Among 10 crystals of space group Pm, we look for one with an effective electron mass within 0.01 mₑ of 0.06 mₑ. Calculations with LDA in GPAW are run for one candidate at a time. All crystal structures had first been relaxed with PBEsol, and the calculations start from these. Earlier calculations give the band gap of each candidate, as listed in the table below.

| candidate | band gap (eV) |
|---|---|
| MgZnGe2O4 | 1.68 |
| Mg2ZnCdS4 | 1.88 |
| Ga5In3N8 | 0.86 |
| Cd2SeS | 0.52 |
| SiGeSn2O8 | 1.45 |
| YAl4Ga3N8 | 2.38 |
| Mg2ZnCdTe4 | 1.12 |
| Al8As5P3 | 1.20 |
| Mg2Cd2HgSe4S | 0.32 |
| MgZn8CdSe10 | 1.02 |

For crystals of space group Pm, earlier results show that band gap and effective electron mass mostly rise together: a larger band gap usually means a larger effective electron mass. The choice follows from this.

Our first choice is Al8As5P3, and its effective electron mass is 0.31 mₑ.

Since the value is too high, we choose Mg2Cd2HgSe4S, whose band gap is smaller, at 0.32 eV. Its result is 0.06 mₑ.

So Mg2Cd2HgSe4S is the crystal we were looking for. Its value of 0.06 mₑ meets the target after two runs.